Picking one of the crystals that contain barium by its elastic constant C11

Out of 9 crystals that contain barium, we wanted the one whose elastic constant C11 is 81.96 GPa, give or take 7.00 GPa. Each candidate was calculated in turn with MACE-MPA-0, using MACE. Earlier calculations give the mean nearest-neighbour distance for every candidate, listed here:

```
candidate           structure  mean nearest-neighbour distance (Å)
BaICl            half-Heusler                                3.429
Ba3CaRu2S9              P-3m1                                2.601
BaRuO3       cubic perovskite                                2.200
Ba2LiBrO6               Fm-3m                                2.088
Ba2HfRuO6               Fm-3m                                2.220
BaSn2PbO6              P4/mmm                                2.243
Ba2MoGeO6              P4/mmm                                2.157
BaNbPO2                P4/mmm                                2.366
BaSrCa2Sb2O              I4mm                                2.839
```

For crystals that contain barium, earlier results suggest a trend: the mean nearest-neighbour distance and the elastic constant C11 tend to move in opposite directions, so those with a larger mean nearest-neighbour distance mostly have a lower elastic constant C11. This guides which one to pick.

Starting with Ba2MoGeO6, the calculated elastic constant C11 is 205.54 GPa.

The result is above the target. I therefore moved to a crystal with a larger mean nearest-neighbour distance, namely BaSrCa2Sb2O (2.839 Å), which gives 78.08 GPa.

This crystal is the answer, since its result is within the tolerance of the target.